Here the candidates are 8 crystals of space group P-6, and the target is a maximum atomic spin moment of 3.6 μB within 0.1 μB. We compute it with PBEsol in VASP for one crystal at a time. We did not relax the structures again, since they had already been relaxed with PBE.

Before starting, it helps to collect what earlier calculations tell us about the density of states near the Fermi level of each candidate:

| candidate | DOS within 0.2 eV of the Fermi level (states/eV per atom) |
|---|---|
| Ba2CuSe3 | 0.8 |
| Mn3Ni3SbP2 | 0.7 |
| Ba2CuS3 | 0.7 |
| Mn3Pt3SbP2 | 0.5 |
| Mn3Ni3AsP2 | 0.7 |
| Ti3Co3SiGe2 | 0.8 |
| Mn3Ni3BiP2 | 0.7 |
| Mn3Ni3GeP2 | 0.6 |

Among crystals of space group P-6, a higher density of states near the Fermi level has so far mostly gone with a smaller maximum atomic spin moment. This guides the choice of the next candidate.

1. We start with Mn3Ni3AsP2 and obtain 2.5 μB.
2. With the value too low, the next choice is Mn3Ni3GeP2, which has a lower density of states near the Fermi level of 0.6 states/eV per atom and gives 2.6 μB.
3. The result is below target, so Mn3Pt3SbP2, with a lower density of states near the Fermi level of 0.5 states/eV per atom, is next. It gives 3.6 μB.

So this is the crystal we were looking for.